# Search among crystals of space group P-6m2 for a given degree of spin polarisation near the Fermi level

The aim is to find which of 15 crystals of space group P-6m2 has a degree of spin polarisation near the Fermi level of 80.2 %, within 3.0 %. The degree of spin polarisation near the Fermi level is calculated with PBEsol in GPAW, one candidate at a time. The underlying structures come from a prior relaxation with PBE.

For all candidates, the mean atomic mass is known beforehand:

\begin{tabular}{lr}
\hline
candidate & mean atomic mass (u) \\
\hline
FePt9 & 181.2 \\
Cr3Fe3Pb2 & 92.2 \\
CrWSb2 & 119.8 \\
CoNiRu2 & 79.9 \\
Co3Cu5Ru2 & 69.7 \\
Co3Cu & 60.1 \\
Fe2CoPd & 69.3 \\
PdRu4Si & 89.8 \\
Cr2AsP & 52.5 \\
In2Co2AgAu & 108.7 \\
Co3Ag5Ru2 & 91.8 \\
Co5Pd & 66.8 \\
Co2PdPtGe2 & 94.1 \\
BaSrV2S6 & 51.9 \\
Fe5Ni & 56.3 \\
\hline
\end{tabular}

The choice is guided by earlier results for crystals of space group P-6m2: where the mean atomic mass is higher, the degree of spin polarisation near the Fermi level is mostly lower.

1. The degree of spin polarisation near the Fermi level of PdRu4Si, the first candidate, comes out as 2.4 %.
2. This is too low, so a crystal with a lower mean atomic mass is next: BaSrV2S6, at 51.9 u. It gives 80.2 %.

This is within tolerance of the target, 80.2 %, so this crystal is the one sought. The search took two runs.